The aim was to find, among 10 crystals that contain molybdenum, one whose volume per atom is 16.312 Å³ to within 0.200 Å³. I used r2SCAN in the unnamed code and calculated one candidate at a time. The known mean atomic mass of the candidates is as follows.

| candidate | mean atomic mass (u) |
|---|---|
| TiTaMo2 (P4mm) | 105.18 |
| HfNbMo2 (P2/m) | 115.82 |
| ZrNbMo2N4 (P2/m) | 54.01 |
| HfMoN (P3m1) | 96.15 |
| HfW2MoO8 (P2/m) | 64.18 |
| TaW2MoCN3 (P3m1) | 87.33 |
| NbPt2Mo5 (P-4m2) | 120.35 |
| TiNbMo2 (Heusler) | 83.17 |
| V2Mo2Si7Ge (Cm) | 46.92 |
| Ti2NbMo3N6 (P3m1) | 46.71 |

Among crystals that contain molybdenum, earlier results show that those with a higher mean atomic mass mostly have a larger volume per atom. I used this to guide the choice.

The first candidate is HfW2MoO8, and its volume per atom comes out as 11.535 Å³. Since the result is too low, the next candidate has a higher mean atomic mass. I chose HfNbMo2 (115.82 u), which gives 17.419 Å³. A straight line through the last two results puts the target at a mean atomic mass of about 106.10 u. Of the remaining candidates, TiTaMo2 comes nearest, at 105.18 u. It gives 16.342 Å³. I stopped at TiTaMo2, which gives 16.342 Å³ and so meets the target.